The task is to find which of 14 crystals of two elements comes to a density of 20.67 g/cm³, allowing 0.50 g/cm³. The candidates are calculated with PBEsol in GPAW, one at a time.

Before the search starts, the mean atomic mass of each candidate is known. The values are given below.

| candidate | mean atomic mass (u) |
|---|---|
| Ta3Mo (P2/m) | 159.7 |
| V3Re7 (P3m1) | 145.6 |
| HgTe (NiAs type) | 164.1 |
| Mn2S3 (R-3c) | 41.2 |
| CuIr (R-3m) | 127.9 |
| Ca2Si (antifluorite) | 36.1 |
| Hf2Ag (I4/mmm) | 155.0 |
| Ti2Mo3 (C2/m) | 76.7 |
| AuBi3 (Fm-3m) | 206.0 |
| AlAs (Cmcm) | 51.0 |
| AgSe3 (Im-3m) | 86.2 |
| TiGe (rock salt) | 60.2 |
| SiC (WC type) | 20.0 |
| Ir3Pb (Cu3Au type) | 196.0 |

Previous results for crystals of two elements indicate that the density is mostly higher where the mean atomic mass is higher. This relation guided the search. The first calculation is for SiC and gives 3.70 g/cm³. Since the result is below the target, a crystal with a higher mean atomic mass is chosen next. This is Ir3Pb, whose mean atomic mass is 196.0 u, and it gives 20.44 g/cm³. With this value inside the tolerance, this crystal is the one that was looked for.